Choice of biaxial strain in the (0001) plane for a required minimum direct gap in GaIn3Cd2O8 (R-3m)

Task: find the biaxial strain in the (0001) plane at which the minimum direct gap of GaIn3Cd2O8 (R-3m) reaches 0.97 eV, within 0.01 eV. Calculations use PBE in VASP 6.6.1. The calculations cover -1.6, -0.8, 0, +0.8 and +1.6 %. No other settings are available.

First run, at -0.8 %: 1.02 eV.

Too high, and one point cannot show the trend. Second run at 0 %: 0.97 eV. That meets the target of 0.97 eV within the tolerance. No further runs are needed.